The question was at which pressure the lattice parameter a of GeC (wurtzite) reaches 3.1924 Å, within 0.0010 Å. It was answered by calculations with PBEsol in VASP 6.6.1. The settings at which runs are possible are limited to 0, 1.5, 3 and 4.5 GPa.

At 0 GPa, the first run gave 3.2173 Å. The run so far gave a value that is too high, and pressure usually shortens the lattice parameters. This points towards 1.5 GPa, which was run next and gave 3.2088 Å. A linear estimate from the last two runs puts the target at about 4.4 GPa, so the nearest setting available, 4.5 GPa, was used next. It gave 3.1925 Å. This agrees with the target of 3.1924 Å within the tolerance. In total, three runs were made.

A complete list of the runs is given below, in chronological order.

| pressure (GPa) | a (Å) |
|---|---|
| 0 | 3.2173 |
| 1.5 | 3.2088 |
| 4.5 | 3.1925 |